# Biaxial strain in the (001) plane and the band gap of SnSiO4 (Pc)

This search determines the biaxial strain in the (001) plane that brings the band gap of SnSiO4 (Pc) to 2.73 eV (tolerance 0.01 eV). Each run is an LDA calculation in VASP. Runs are available only at -2, -1, 0, +1 and +2 %.

At 0 %, the starting point, the result is 2.67 eV. Too low, but one run gives no direction. A second run at +2 % yields 2.52 eV. From the last two runs, a straight line places the target at roughly −0.8 %, so the nearest available setting, −1 %, is run next and gives 2.73 eV. This meets the target of 2.73 eV within the allowed deviation. No further runs are needed.